This memo describes a search for the biaxial strain in its plane at which BiIO (single layer) has a band gap of 1.33 eV, within 0.01 eV. Each run is a calculation with WC in FLEUR MaX-R8.1. The calculations were performed on crystal structures previously relaxed with r2SCAN. The available settings are limited to 0, +0.75, +1.5 and +2.25 %, and no runs are possible between or beyond them.

At +2.25 %, the first calculation gives 1.28 eV. The starting setting sat at the edge of what is available, and the value it produced is too low. That leaves only settings on one side. Running +0.75 % next gives 1.39 eV. From the last two runs, a linear estimate places the target near +1.57 %. The run at +1.5 %, the nearest available setting, gives 1.33 eV. This meets the tolerance, and no further runs are needed.

The following table gives each run in turn, in the same order as the calculations were done.

```json
[
  {"strain (%)": 2.25, "band gap (eV)": 1.28},
  {"strain (%)": 0.75, "band gap (eV)": 1.39},
  {"strain (%)": 1.5, "band gap (eV)": 1.33}
]
```